The aim was to identify the strain along [11-20] under uniaxial stress at which TiSn2Se5S (P3m1) has a volume per atom of 24.173 Å³, within 0.030 Å³. To this end, r2SCAN+D3(BJ) calculations were carried out with VASP. Only the settings -1.5, 0, +1.5 and +3 % could be sampled in the calculations.

A value of 24.340 Å³ resulted from the initial run at 0 %. The value obtained so far was too high. Since stretching a crystal usually gives it more volume, the search moved to −1.5 %, which gave 24.153 Å³. This result agrees with the target within the tolerance, so that no further runs were required.